This section identifies which of 9 crystals that contain tantalum reaches a formation energy of -2.6878 eV/atom to within 0.1000 eV/atom. Each candidate is calculated in turn with SevenNet-l3i5 in SevenNet.

Earlier calculations give the mean nearest-neighbour distance for every candidate, as listed in the following table.

```
candidate   structure  mean nearest-neighbour distance (Å)
TiTaO4         Pmn2_1                                1.968
TaNbAsP          Imm2                                2.569
TaFeS4           Cmmm                                2.281
Ta8C5            R-3m                                2.195
Zr2HfTaMo2       Imm2                                2.860
TaW3Si8          Pmmm                                2.628
TaWMoAs2P          Cm                                2.530
RbTaO3           Amm2                                2.128
TaNb2Ru2W        P4mm                                2.746
```

Earlier results for crystals that contain tantalum show that those with a larger mean nearest-neighbour distance mostly have a higher formation energy. This guides the choice of candidates. The calculation begins with TaWMoAs2P and yields -0.3654 eV/atom. The value is too high. We therefore turn to TiTaO4, whose mean nearest-neighbour distance is smaller at 1.968 Å, and obtain -2.8436 eV/atom. Since the result falls short of the target, the next candidate has a larger mean nearest-neighbour distance. This is RbTaO3 (Amm2) (2.128 Å), which gives -2.5691 eV/atom. The results indicate that the wanted crystal should have a mean nearest-neighbour distance between 1.968 Å and 2.128 Å, in line with the rule used to select candidates. None of the candidates not yet computed lies in this range. The closest value obtained was -2.5691 eV/atom, for RbTaO3 (Amm2), with -2.6878 eV/atom as the target. The search comprised three runs in total.